A search over the strain along [1-100] under uniaxial stress for a target density of Ga2InSbAs2 (P3m1)

Calculations with MACE-MPA-0 in MACE are used to find a strain along [1-100] under uniaxial stress for Ga2InSbAs2 (P3m1). At that setting, the density should equal 5.225 g/cm³ within 0.005 g/cm³. The choice of setting is limited. A run can be made at -2.4, -1.2, 0, +1.2 and +2.4 % only.

The first run, at +2.4 %, gives 5.163 g/cm³. The current value is too low. We recall that stretching a crystal usually lowers its density. This points to +1.2 % as the next setting, and the calculation gives 5.187 g/cm³. A straight line through the two latest results suggests about −0.7 %. Since −1.2 % is the nearest setting, we run there. It gives 5.238 g/cm³. Since the target falls between the values at −1.2 % and +1.2 %, the next setting is 0 %. It yields 5.213 g/cm³. Neither −1.2 % nor 0 % gives a result within the tolerance, although the target of 5.225 g/cm³ lies between them. No other setting lies in between. The closest result is 5.213 g/cm³, from 0 %. A straight line between the two points meets the target near −0.6 %.